Steering the volume per atom of ZrHfGe2O8 (I-4) with the biaxial strain in the (001) plane

Which biaxial strain in the (001) plane puts the volume per atom of ZrHfGe2O8 (I-4) at 10.78 Å³, allowing 0.02 Å³ either way? Runs with SevenNet-l3i5+D3(BJ) in SevenNet provide the answer. Runs were possible at a fixed set of values, namely 0, +1, +2 and +3 %.

The first run, at +3 %, gives 10.88 Å³. The value stands too high at this point. Because stretching a crystal usually gives it more volume, the right move is clear. The search goes to +1 %. There it finds 10.65 Å³. A linear estimate from the last two runs puts the target near +2.1 %. We run at +2 %, the nearest setting. The result is 10.77 Å³. That is within the tolerance, so the search ends here.

The table below lists every run described above, in the order in which it was made.

| strain (%) | volume per atom (Å³) |
|---|---|
| 3 | 10.88 |
| 1 | 10.65 |
| 2 | 10.77 |